Which of 10 crystals of four elements has a net spin moment per atom of 1.16 μB, within 0.05 μB? Candidates are calculated one by one with vdW-DF2 in SIESTA. All structures were relaxed with PBEsol before these calculations.

For each candidate, density of states near the Fermi level is already known from earlier calculations:

```
candidate    structure  DOS within 0.2 eV of the Fermi level (states/eV per atom)
MnFe2Ni5Pt2       P4mm                                                        1.2
ZnFeCo2Ni4        Pmm2                                                        0.8
NbCrSiC            R3m                                                        0.8
MnFe2Pd5Pt2       P4mm                                                        0.9
Ti2MnCrO6           R3                                                        0.3
MnFe2Co5Pt2       P4mm                                                        0.9
MnFe2NiPt2      P4/mmm                                                        0.8
MnCoNiPt          Pmmm                                                        1.2
MnFeNiPt          Pmmm                                                        1.2
NiAg2GeO4         Pmm2                                                        0.2
```

The choice follows a trend seen before in crystals of four elements. A higher density of states near the Fermi level there mostly means a larger net spin moment per atom. The first crystal calculated is MnFe2Ni5Pt2, with a net spin moment per atom of 1.22 μB. This is too high, so a crystal with a lower density of states near the Fermi level comes next: MnFe2Pd5Pt2, whose density of states near the Fermi level is 0.9 states/eV per atom. It gives 1.17 μB. That matches the target of 1.16 μB, so this crystal is the answer. Search closed after two runs.